Calculations with LDA, run in CP2K, are used to locate the biaxial strain in the (010) plane at which the mean nearest-neighbour distance of Sn5TeSe2S2 (Imm2) comes to 2.847 Å, with a tolerance of 0.001 Å. Calculations are available at -1.5, -0.75, 0, +0.75 and +1.5 % and at no other settings.

The search opens with a run at 0 %, which gives 2.844 Å. Too low as it stands, the result leaves open which direction to take, so a second calculation follows at -0.75 %. It yields 2.847 Å. The target of 2.847 Å is thereby met within the tolerance, after two runs in all.